The question is which of 8 crystals that contain chlorine has a band gap of 3.74 eV, within 0.05 eV. The band gap is calculated for one candidate at a time with r2SCAN0 in the unnamed plane-wave code. Structural relaxation was done separately with rVV10, and the relaxed structures were used as input. The mean atomic mass is already known for every candidate and is listed below.

```
candidate          mean atomic mass (u)
VCl2 (C2/m)                          41
MnNiBr2Cl2 (C2/m)                    57
SnCl2 (CdI2 type)                    63
MnZnBr2Cl2 (C2/m)                    59
MgCl2 (CdI2 type)                    32
CoCl2 (C2/m)                         43
MnCoBr2Cl2 (C2/m)                    57
MgMnBr2Cl2 (C2/m)                    52
```

Earlier results for crystals that contain chlorine indicate that those with a higher mean atomic mass mostly have a smaller band gap, and the choice was guided by this. Starting with CoCl2, a value of 5.55 eV is found. The value is too high. A candidate with a higher mean atomic mass, MnZnBr2Cl2 at 59 u, was calculated next and yields 4.99 eV. This is too high, so a crystal with a higher mean atomic mass is taken next: SnCl2, with a mean atomic mass of 63 u. It gives 3.73 eV. The result lies within tolerance, so this is the crystal being searched for.